Which of these 10 crystals of space group C2 that contain oxygen has a shear modulus of 38.5 GPa, give or take 2.0 GPa? We go through them one by one, computing the shear modulus with MACE-MPA-0 in MACE 0.3.16. Earlier calculations provide the formation energy for all of the candidates, collected in this table:

```
candidate    formation energy (eV/atom)
MgZn2CdO4                       −1.7299
Si2CO6                          −2.2725
Si2GeO6                         −2.5705
AuB3O6                          −1.8646
La3Y3Ta2O14                     −3.5555
Mg2ZnCdO4                       −2.0194
HfSiGeSnO8                      −2.4157
Lu3Y3Ta2O14                     −3.5977
ScInGe2O7                       −2.2397
SiGe2PbO8                       −1.8109
```

So, going by earlier results for crystals of space group C2 that contain oxygen, a higher formation energy mostly means a lower shear modulus, and that is how the candidate is chosen.

Our first pick is HfSiGeSnO8. It comes out at 13.8 GPa. Since that is too low, Si2GeO6, with a lower formation energy of −2.5705 eV/atom, is next. Result: 38.2 GPa. This is the one we wanted, and the search ends after two runs.